Finding the strain along [001] under uniaxial stress that gives SrTiO3 (Amm2) a target minimum direct gap

At what strain along [001] under uniaxial stress does the minimum direct gap of SrTiO3 (Amm2) reach 2.571 eV, within 0.030 eV? We answer this with PBE calculations in VASP. Calculations can only be run at the following settings: -3, -1.5, 0, +1.5 and +3 %.

The run at +1.5 % comes out at 2.652 eV.
The value lies above the target, so a second point at -1.5 % was calculated to fix the direction. It gives 2.420 eV.
Drawing a straight line through the last two results suggests about +0.5 %. The nearest setting we can use is 0 %, giving 2.514 eV.
2.571 eV falls between the results for 0 % and +1.5 %, two adjacent settings, but neither result is within the tolerance, so no setting qualifies. The best is 0 %, with 2.514 eV. A straight line between them meets the target at roughly +0.6 %.